This section describes a search: at which pressure does the minimum direct gap of MgAl2C2 (P-3m1) come to 3.86 eV, within 0.01 eV? The calculations were done with G0W0@LDA, using ABINIT 10.8.3. Structural relaxation was done beforehand with PBEsol. We can run the calculation at 0, 2, 4 and 8 GPa, and at no other setting.

A first run at 8 GPa yields 3.93 eV.

Because the first run already sat at the end of the range and came out too high, every remaining setting lies on one side of it. We therefore continued with 2 GPa and obtained 3.86 eV. This meets the target of 3.86 eV within the tolerance, so no further runs are needed.